Goal: among 11 crystals that contain iridium, one with a density of states near the Fermi level of 0.72 states/eV per atom, within 0.03 states/eV per atom. Candidates run one by one with r2SCAN in GPAW 26.7.0.

Mean atomic mass is known for all candidates and listed here:

<table>
<tr><th>candidate</th><th>structure</th><th>mean atomic mass (u)</th></tr>
<tr><td>IrRuO4</td><td>Cmmm</td><td>60</td></tr>
<tr><td>IrSe2</td><td>rutile</td><td>117</td></tr>
<tr><td>BaIn2AgIr</td><td>I4mm</td><td>133</td></tr>
<tr><td>Ni5IrWMo</td><td>Amm2</td><td>96</td></tr>
<tr><td>IrRe3</td><td>I4/mmm</td><td>188</td></tr>
<tr><td>GaIr3</td><td>Cu3Au type</td><td>162</td></tr>
<tr><td>Co2IrSi6</td><td>P-3m1</td><td>53</td></tr>
<tr><td>IrPb</td><td>R-3m</td><td>200</td></tr>
<tr><td>IrO2</td><td>rutile</td><td>75</td></tr>
<tr><td>PdPtIr2Si4</td><td>Pm</td><td>100</td></tr>
<tr><td>Cu2Ir</td><td>P-3m1</td><td>106</td></tr>
</table>

The choice is guided by earlier results for crystals that contain iridium: where the mean atomic mass is higher, the density of states near the Fermi level is mostly higher.

Beginning with GaIr3, the result is 1.09 states/eV per atom. The result is too high, so Ni5IrWMo follows, its mean atomic mass lower at 96 u. Result 0.72 states/eV per atom. It is within tolerance, so this is the crystal sought.